The biaxial strain in the (001) plane is sought at which the minimum direct gap of GaCuSeS (Cc) comes to 0.354 eV, to within 0.007 eV. Runs use PBE with the unnamed plane-wave code. Calculations are available only at -0.75, 0, +0.75 and +1.5 %.

The first run, at 0 %, gives 0.338 eV. The value lies below the target, and a probe at +1.5 % follows to find the direction. It returns 0.275 eV. Since the last step led away from the target, the search turns to −0.75 %. The result is 0.371 eV. Neither −0.75 % nor 0 %, two neighbouring settings, gives a result within the tolerance, although the target of 0.354 eV lies between them. Setting 0 % is closer, with 0.338 eV. The target would be reached at about −0.36 % on a straight line between the two.

The table that follows lists each run described above, in order.

```
strain (%)  minimum direct gap (eV)
0                             0.338
1.5                           0.275
−0.75                         0.371
```